The task: find which of 13 films that contain arsenic reaches an ionisation energy of 9.9 eV, within 0.1 eV, calculating one candidate at a time with r2SCAN in VASP.

Known values of mean nearest-neighbour distance from earlier calculations:

```
candidate         crystal structure    film  mean nearest-neighbour distance (Å)
MgBe2As2(11-20)               P-3m1   7.5 Å                                 2.32
Al3As2P(100)                  I-4m2   6.0 Å                                 2.39
AlIn2As2P(010)                 Imm2   6.2 Å                                 2.52
Al5As3P2(100)                 I-4m2   7.9 Å                                 2.37
Ga4CdAs4S(11-20)                R3m   6.0 Å                                 2.41
AlAs(110)               zinc blende   4.1 Å                                 2.38
Ga5As3P2(100)                  Imm2   3.9 Å                                 2.33
RbAsF6(11-20)                   R-3   7.6 Å                                 1.89
Ga2AsP(11-20)                   R3m   3.9 Å                                 2.32
GaIn3Sb2As2(010)                 Cm   8.8 Å                                 2.59
Al2GaSb2As(010)                Imm2  19.1 Å                                 2.53
Al3Ga2As5(11-20)                R3m   4.0 Å                                 2.39
TaAs(110)                    I4_1md   6.1 Å                                 2.58
```

The choice is guided by earlier results for films that contain arsenic: where the mean nearest-neighbour distance is larger, values of ionisation energy are mostly lower.

The first candidate is Al3Ga2As5(11-20), with an ionisation energy of 5.7 eV. Too low. Moving to a smaller mean nearest-neighbour distance, the next candidate is RbAsF6(11-20) (1.89 Å), which yields 10.0 eV. The search therefore ends here with the crystal sought.